# Finding the wanted maximum atomic spin moment among crystals of two elements

Using PBE in VASP 6.6.1, we calculate the maximum atomic spin moment of 9 crystals of two elements one at a time until one lies within 0.100 μB of 2.649 μB.

The table below lists the density of states near the Fermi level of each candidate from earlier calculations.

```
candidate,structure,DOS within 0.2 eV of the Fermi level (states/eV per atom)
MnPd,R-3m,0.7
Fe2Pt3,I4/mmm,0.7
Ce3Al,P6_3/mmc,3.4
Mn3Al,Fm-3m,1.3
FeNi,Cccm,1.0
NiRu,Cmmm,1.8
NbFe3,Fm-3m,0.5
ZnCo,NiAs type,1.1
Co2Rh,C2/m,1.4
```

Earlier results for crystals of two elements show that those with a higher density of states near the Fermi level mostly have a smaller maximum atomic spin moment. This guides the choice of the next candidate.

The search begins with NiRu, which gives 0.088 μB. The result falls short of the target. We pick a crystal with a lower density of states near the Fermi level, NbFe3 at 0.5 states/eV per atom, and obtain 2.556 μB. The result matches the target of 2.649 μB, so this is the crystal sought. The search ends after two runs.